Among 8 crystals with the zinc-blende structure, we look for a volume per atom of 22.43 Å³, within 0.40 Å³, and run rev-vdW-DF2 in VASP on one candidate at a time.

For every candidate, we know the mean atomic mass in advance, as the table shows.

```json
[
  {"candidate": "GaSb", "mean atomic mass (u)": 95.7},
  {"candidate": "HgSe", "mean atomic mass (u)": 139.8},
  {"candidate": "GaF", "mean atomic mass (u)": 44.4},
  {"candidate": "GaAs", "mean atomic mass (u)": 72.3},
  {"candidate": "SmS", "mean atomic mass (u)": 91.2},
  {"candidate": "HgS", "mean atomic mass (u)": 116.3},
  {"candidate": "BeTe", "mean atomic mass (u)": 68.3},
  {"candidate": "HgTe", "mean atomic mass (u)": 164.1}
]
```

Earlier results for crystals with the zinc-blende structure show that those with a higher mean atomic mass mostly have a larger volume per atom. This guides the choice of candidates.

The first candidate is GaSb, and its volume per atom comes out as 29.43 Å³.

Since the value lies above the target, we choose a lower mean atomic mass and calculate GaF (44.4 u), which gives 22.18 Å³.

GaF yields 22.18 Å³ and so meets the target. The search takes two runs.